Adjusting pressure to bring KI (rock salt) to a target minimum direct gap

Target for KI (rock salt): a minimum direct gap of 5.254 eV, within 0.030 eV. I vary the pressure and calculate each setting with MS2 in GPAW 26.7.0. My calculations are restricted to 0, 1, 2, 3 and 4 GPa, so the answer has to come from those runs.

First run at 0 GPa: 4.669 eV. The first run already sat at an end of the available settings and gave a value that is too low. Only one direction is left to try. I took 2 GPa, which gives 5.013 eV. The linear estimate from the last two runs is about 3.4 GPa. Nearest setting available: 3 GPa. Result: 5.148 eV. Drawing a straight line through the last two results, I expect the target near 3.8 GPa. I run the closest setting, 4 GPa, and get 5.268 eV. The result matches the target of 5.254 eV closely enough, so I end the search.